The task is to find the strain along [100] under uniaxial stress at which Mg3ZnO4 (Cmmm) has a minimum direct gap of 3.16 eV, to within 0.01 eV. The calculations use PBE in GPAW 26.7.0. The runs were limited to 0, +0.5, +1 and +1.5 %, and any answer has to be chosen from among these settings.

The search starts at +0.5 %, and the value there is 3.20 eV.

The value is above the target. One run alone does not show the direction, so we try 0 % next and obtain 3.24 eV.

A linear estimate from the last two results puts the target near +1.00 %. We run the closest available setting, +1 %, and obtain 3.17 eV.

With 3.17 eV at +1 %, the target is met, and we stop after three runs.